Finding the biaxial strain in the (0001) plane that gives KLaS2 (R-3m) a prescribed band gap

Calculations with HSE06@PBE in GPAW are used to determine the biaxial strain in the (0001) plane at which the band gap of KLaS2 (R-3m) equals 3.708 eV, within 0.008 eV. Prior to these calculations, each crystal structure was relaxed with PBEsol. Calculations can be carried out at the following settings only: 0, +1.5, +3 and +4.5 %.

A first run is made at 0 %, and a value of 3.544 eV is obtained. The first run was made at the extreme setting, and the value obtained is too low. Only settings on one side remain, so +1.5 % is taken next. It gives 3.620 eV.

A straight line through the last two runs reaches the target at about +3.2 %. The nearest available setting is +3 %, which gives 3.679 eV. The change was in the right direction but too small. A run at +4.5 %, further along, yields 3.706 eV. This value is accepted, as it lies within the tolerance of the target.